We look for a band gap of 0.927 eV, to within 0.100 eV, among 14 crystals of space group P-43m, calculating the candidates one by one with r2SCAN in GPAW. The crystal structures had been relaxed with PBE before these calculations.

The table below lists the known mean atomic mass of each candidate.

\begin{tabular}{lr}
\hline
candidate & mean atomic mass (u) \\
\hline
Al3InN4 & 31 \\
ScIn3N4 & 56 \\
In4AsP3 & 78 \\
Ga4Bi3P & 117 \\
Li4ZnCd3As4 & 61 \\
Na3Li4AgS4 & 28 \\
Zr4Co4Sb3As & 87 \\
VCu3Se4 & 70 \\
Zn3CdO4 & 47 \\
Ga4AsP3 & 56 \\
Al4AsP3 & 34 \\
Ge3Sn5 & 101 \\
SiSn7 & 107 \\
Si4Ge3C & 43 \\
\hline
\end{tabular}

Earlier results for crystals of space group P-43m show that those with a higher mean atomic mass mostly have a smaller band gap, and we use this to guide the choice. Our first choice is Ga4AsP3. Its band gap is 1.592 eV. The value is too high. VCu3Se4 has a higher mean atomic mass, namely 70 u, so it comes next, giving 0.970 eV. Its value matches the target of 0.927 eV within the tolerance, so this is the crystal the search was meant to find.